Setting the minimum direct gap of Al2InN3 (Cc) through the choice of biaxial strain in the (001) plane

For Al2InN3 (Cc), which biaxial strain in the (001) plane brings the minimum direct gap to 2.18 eV, within 0.01 eV? Each trial is a PBE calculation in CP2K 2026.2. The geometries come from an earlier relaxation with PBEsol, not from the method used for the values. The available settings are -2.25, -1.5, -0.75 and 0 %. There are no runs at any other setting.

The first calculation, at 0 %, yields 2.10 eV. Too low at an extreme setting means the search can only move one way. The next run uses -0.75 % and returns 2.18 eV. That meets the target of 2.18 eV within the tolerance, which ends the search.